The aim is to find the strain along [100] under uniaxial stress at which the density of Sc2AlN3 (C2/m) reaches 4.38 g/cm³, to within 0.01 g/cm³. This is determined from calculations with PBEsol in VASP. The settings open to calculation are limited to -4.5, -3, -1.5 and 0 %.

At -3 %, the first calculation gives 4.33 g/cm³. At this stage the result is too low. It is known that stretching a crystal usually lowers its density, so the search moved to -4.5 %, which gave 4.37 g/cm³. The result is within the tolerance, and no further runs are needed.